# Finding the pressure that gives Zr2Al2O7 (C2/m) the wanted band gap

This entry searches for the pressure at which the band gap of Zr2Al2O7 (C2/m) is 3.446 eV, allowing 0.008 eV. WC calculations in GPAW 26.7.0 supply the values. The crystal structures had been relaxed with r2SCAN before these calculations. For reference, the settings that can be run are 0, 4, 8 and 12 GPa. Values in between cannot be computed directly.

First run: at 8 GPa, the value is 3.413 eV. This is below the target. To see how the value responds, I run at 12 GPa as well and get 3.412 eV. The value moved away from the target, so I try 0 GPa in the opposite direction and get 3.567 eV. With the target between the runs at 0 GPa and 8 GPa, the next one is at 4 GPa, giving 3.443 eV. This lies within the tolerance of the target, so the search ends here. By interpolation, the value would be exactly 3.446 eV near 3.90 GPa.

Below is the full list of these runs, in the order in which they were run.

```
pressure (GPa)  band gap (eV)
8                       3.413
12                      3.412
0                       3.567
4                       3.443
```